Selecting from crystals that contain aluminium by their maximum zone-centre phonon frequency without LO shift

Here we search among 13 crystals that contain aluminium for one with a maximum zone-centre phonon frequency without LO shift of 619.56 cm⁻¹, within 20.00 cm⁻¹. Each candidate is calculated in turn with LDA in CP2K.

For each candidate, the mean nearest-neighbour distance is available from previous calculations and is listed below.

```
candidate              mean nearest-neighbour distance (Å)
AlGa2SbP2 (Imm2)                                     2.408
AlGa2As2P (P3m1)                                     2.390
AlInO3 (R3c)                                         1.920
AlGaSbAs (I2_12_12_1)                                2.493
AlGa3P4 (P-4m2)                                      2.342
Al4TeSeS2 (Pm)                                       2.347
AlAsPN (R3m)                                         2.062
Al2InAsP2 (P3m1)                                     2.411
AlCuO2 (P6_3/mmc)                                    1.858
Ga3AlN4 (P-4m2)                                      1.916
Al2TlPC (P4mm)                                       2.206
Al2SbAs (P4/mmm)                                     2.723
Al4SbAsP2 (P-42m)                                    2.419
```

Earlier results for crystals that contain aluminium show that those with a larger mean nearest-neighbour distance mostly have a lower maximum zone-centre phonon frequency without LO shift, and we use this to guide the choice.

For the first candidate, Al2SbAs, the calculation gives 272.73 cm⁻¹.

Too low, so we move to a smaller mean nearest-neighbour distance and try Al2TlPC (2.206 Å). Its result is 628.81 cm⁻¹.

Its value matches the target of 619.56 cm⁻¹ within the tolerance, so this is the crystal the search was meant to find.